Search of crystals of space group C2/m for a target band gap

This memo records a search among 9 crystals of space group C2/m for a band gap of 2.0 eV within 0.1 eV, calculating one candidate at a time with r2SCAN+D3(BJ) in the unnamed code.

Candidate mean nearest-neighbour distances from earlier calculations are tabulated below.

\begin{tabular}{lr}
\hline
candidate & mean nearest-neighbour distance (Å) \\
\hline
Sc4In3N7 & 2.24 \\
VSnS4 & 2.43 \\
YGa4N5 & 2.06 \\
Y2Si2O7 & 1.74 \\
GaSe & 2.44 \\
RuC3Br2O3 & 1.54 \\
ZrHf2Se2S4 & 2.57 \\
Pt3Te4Se2 & 2.60 \\
AsS2 & 2.18 \\
\hline
\end{tabular}

Earlier results for crystals of space group C2/m show that a larger mean nearest-neighbour distance mostly goes with a smaller band gap. This guides the choice among crystals of space group C2/m.

1. First run: ZrHf2Se2S4, giving 1.1 eV.
2. To raise the value, a crystal with a smaller mean nearest-neighbour distance is taken: GaSe, at 2.44 Å. Its result is 1.7 eV.
3. A straight line through the last two results places the target at a mean nearest-neighbour distance of about 2.38 Å. Of the remaining candidates, VSnS4 is nearest, at 2.43 Å, and gives 0.0 eV.
4. The rule of thumb fails for VSnS4, whose result moved away from the target. The mean nearest-neighbour distance is not the sole influence. Further candidates follow. Since the value falls short of the target, YGa4N5 is chosen next for its smaller mean nearest-neighbour distance of 2.06 Å. Result: 2.0 eV.

This crystal satisfies the requirement, so no further candidates are checked. Total: four runs.